**Finding the strain along [100] under uniaxial stress that gives MgSiN2 (Pna2_1) the wanted minimum direct gap**

I looked for the strain along [100] under uniaxial stress at which MgSiN2 (Pna2_1) has a minimum direct gap of 4.49 eV, allowing 0.01 eV either way, using PBE in VASP 6.6.1. Only the settings -2, -1, 0, +1 and +2 % can be run, and no values in between.

I began at +1 %, which gave 4.35 eV. Since the value was too low and the direction was not yet known, I made a second run at +2 %, obtaining 4.30 eV.

On a straight line through the two latest runs, the target falls at about −1.8 %. The run at −2 %, the closest available, gave 4.49 eV. As this is within the tolerance, no further runs were needed. The search took three runs in total.